For Sr4CdHgGe2 (R-3m), the goal is a lattice parameter a of 5.4476 Å, with a tolerance of 0.0090 Å. The setting to vary is the pressure, and each run is a PBEsol calculation in CP2K. The available runs cover 0, 1, 2 and 4 GPa and nothing in between.

The search opens at 0 GPa, where the result is 5.5224 Å. It is known that pressure usually shortens the lattice parameters. With the current value too high, the search moves to 2 GPa and obtains 5.4275 Å.

The target lies between the results at 0 GPa and 2 GPa, so the next run goes to 1 GPa, between the two. It gives 5.4728 Å. The result for 1 GPa and the result for 2 GPa lie on either side of 5.4476 Å, and these two settings are neighbours, so nothing in between is available. Neither value is within the tolerance. The closest is 5.4275 Å, obtained with 2 GPa, and a straight line between the two results reaches the target at about 1.6 GPa.